# Searching crystals that contain lead for a given formation energy

The search covers 11 crystals that contain lead. Goal: a formation energy of -0.60 eV/atom, within 0.08 eV/atom. Each candidate is run separately with revPBE in SIESTA.

For each candidate, earlier calculations have already given the mean nearest-neighbour distance:

| candidate | mean nearest-neighbour distance (Å) |
|---|---|
| ZnPbS2 (P3m1) | 2.5433 |
| CdPbS2 (R-3m) | 2.8591 |
| LaInPb (I4_1md) | 3.1336 |
| Cd4Pb2TeS5 (P3m1) | 2.6870 |
| Zn5Pb (R32) | 2.7155 |
| Ba2TiPbO6 (Fm-3m) | 2.2173 |
| CuPbOF (P4/nmm) | 2.3690 |
| Ti2SnPb3O9 (P4/mmm) | 2.1622 |
| CdSi2PbO7 (C2) | 1.7643 |
| LaPb3 (Cu3Au type) | 3.5797 |
| Ba2Ti3PbO9 (P3m1) | 2.0426 |

In earlier results on crystals that contain lead, mean nearest-neighbour distances and formation energies mostly rise together: a larger mean nearest-neighbour distance, a higher formation energy. That guides the choice.

First up: Ba2TiPbO6. Result: -2.32 eV/atom. Below target, so LaInPb is chosen for its larger mean nearest-neighbour distance of 3.1336 Å. It yields -0.32 eV/atom. Joining the last two results by a straight line points to a mean nearest-neighbour distance of roughly 3.0053 Å. CdPbS2 lies nearest with 2.8591 Å and yields -0.55 eV/atom. That matches -0.60 eV/atom within the tolerance, so this is the crystal.